This section determines the share of Ge replaced by P for which GeSn (Pm) has a lattice parameter c of 8.444 Å, with a tolerance of 0.005 Å. The calculations were done with CP2K 2026.2 at the LDA level. Calculations are available only at the following settings: 0, 6.25, 12.5 and 25 %.

At 25 %, the calculated value is 8.429 Å. Starting from an end setting gave a result that is too low. The search therefore proceeds in the one direction left open, to 12.5 %, where the result is 8.445 Å. This meets the target of 8.444 Å within the tolerance, and the search stops here. An interpolation between the runs places the exact value of 8.444 Å near 13.28 %.